Our question is which of 13 crystals that contain gallium has a band gap equal to 0.580 eV, within a tolerance of 0.100 eV. We answer it by calculating one candidate at a time, with PBE in SIESTA 5.4.2. Before these calculations were made, the structures were relaxed with PBEsol. To guide the search we use the mean atomic mass, which is known for each candidate and shown in the following table.

\begin{tabular}{lrr}
\hline
candidate & structure & mean atomic mass (u) \\
\hline
ScGa3 & Cu3Au type & 63.5 \\
Ga2S3 & R-3c & 47.1 \\
Ga3AlN4 & Amm2 & 36.5 \\
MnGaFe & P6\_3/mmc & 60.2 \\
Al3GaP4 & P-43m & 34.3 \\
AlGa3O6 & Cm & 33.2 \\
Sc4AlGa2InN8 & P2/m & 35.8 \\
Ga5Sb2As3 & Cm & 81.7 \\
YSc2GaN4 & Imm2 & 38.1 \\
Ga2PN & Pmn2\_1 & 46.1 \\
GaSb3P4 & Cm & 69.9 \\
Ga2NiPt & P4/mmm & 98.3 \\
Ca2GaAg & Amm2 & 64.4 \\
\hline
\end{tabular}

Within crystals that contain gallium, earlier results show that the band gap is mostly smaller when the mean atomic mass is higher. This observation guides the choice that follows.

A first calculation is made for Ga2NiPt. The result is 0.000 eV. The result falls short of the target. Following the rule of thumb, we move to a lower mean atomic mass and calculate Ga5Sb2As3, whose mean atomic mass is 81.7 u. The result is 0.155 eV. The last two results define a straight line, which reaches the target at a mean atomic mass of approximately 36.2 u. The remaining candidate nearest to this is Ga3AlN4, with 36.5 u, and it gives 2.391 eV. From a straight line through the last two results we estimate a mean atomic mass of about 73.1 u. The best match among the remaining crystals is GaSb3P4 (69.9 u), for which we find 0.000 eV. A linear estimate from the last two results suggests a mean atomic mass of roughly 61.8 u. Among those left, MnGaFe is the nearest, at 60.2 u. Its result is 0.000 eV. The result lies below the target. We therefore turn to Ga2S3, which has a lower mean atomic mass of 47.1 u, and obtain 0.515 eV. With this result we have found the crystal we were looking for, and no further candidates need to be examined.